## Which share of La replaced by Y gives the target density for La3NbO7 (Cmcm)

The target was a density of 5.75 g/cm³ for La3NbO7 (Cmcm), with a tolerance of 0.04 g/cm³, and the setting to find was the share of La replaced by Y. All runs used LDA in GPAW. The set of settings open to calculation was 0, 33.3, 50, 83.3 and 100 %, and nothing else.

At 50 %, the first result was 6.23 g/cm³.
Too high, and one point was not enough to know the direction. A second run at 100 % gave 5.77 g/cm³.
The result was within the tolerance, which ended the search after two runs.